## Search among crystals that contain germanium for a given maximum instantaneous d-shell moment

The question is which of 10 crystals that contain germanium has a maximum instantaneous d-shell moment of 1.7 μB, within 0.1 μB. The maximum instantaneous d-shell moment is calculated with PBEsol+DMFT in w2dynamics, one candidate after the other. The structures used here come from an earlier relaxation with r2SCAN. The calculations assume a paramagnet at 600 K.

For each candidate, the maximum lasting d-shell moment is known from earlier calculations. The table shows these values.

| candidate | structure | max. lasting moment of a d shell (μB) |
|---|---|---|
| Ti2Pd3WGe3 | Amm2 | 0.3 |
| NiGe | CsCl type | 0.0 |
| Zr3Ti3SiGe2 | P-62m | 0.1 |
| Co2SiGe | P2_1 | 0.1 |
| Ti2VSi4Ge2 | C222 | 0.1 |
| CaNiGe | P4/nmm | 0.1 |
| GaRu3Ge2 | P6/mmm | 0.3 |
| Ni3Ge | P6_3/mmc | 0.1 |
| Ta6NiGe2 | P-62m | 0.0 |
| Ga4Co6Ge3Sn | C2 | 0.2 |

Earlier results for crystals that contain germanium show that those with a larger maximum lasting d-shell moment mostly have a larger maximum instantaneous d-shell moment. This guides the choice. The search begins with Ta6NiGe2, which gives 1.1 μB. Too low. We pick a candidate with a larger maximum lasting d-shell moment, Zr3Ti3SiGe2 (0.1 μB). The result is 1.6 μB. The search is complete. This is the crystal it was looking for.